**Candidates for a target minimum direct gap among crystals that contain zinc**

Sought: a crystal, out of 11 crystals that contain zinc, whose minimum direct gap is within 0.200 eV of 5.938 eV. Method: HSE06@PBE. Program: GPAW. One candidate per run. All structures had been relaxed with PBEsol before these calculations. Known mean atomic mass of the candidates:

| candidate | mean atomic mass (u) |
|---|---|
| ZnPtF6 (R-3) | 46.81 |
| MgZn3S4 (Pm) | 43.59 |
| Zn2CdSe2S (P3m1) | 72.20 |
| Zn3CdO4 (Pm) | 46.57 |
| MgZnCd2F8 (Immm) | 38.87 |
| Zn2CdSeS2 (I-4m2) | 64.38 |
| MgZn3Se4 (I-42m) | 67.04 |
| ZnAg2SnS4 (I-42m) | 66.01 |
| HfZn4SiO8 (I-4) | 42.58 |
| ZnSO4 (Pnma) | 26.91 |
| Zn6Cd2TeSeS6 (Pm) | 63.50 |

Trend for crystals that contain zinc from earlier results: higher mean atomic mass, mostly smaller minimum direct gap. The search follows this trend.

1. The first candidate is Zn2CdSeS2. Its minimum direct gap comes out as 2.373 eV.
2. Since the result falls short of the target, the search turns to MgZnCd2F8, whose mean atomic mass is lower, at 38.87 u. Its result is 5.973 eV.

This is within the tolerance of the target, so this crystal is the one sought.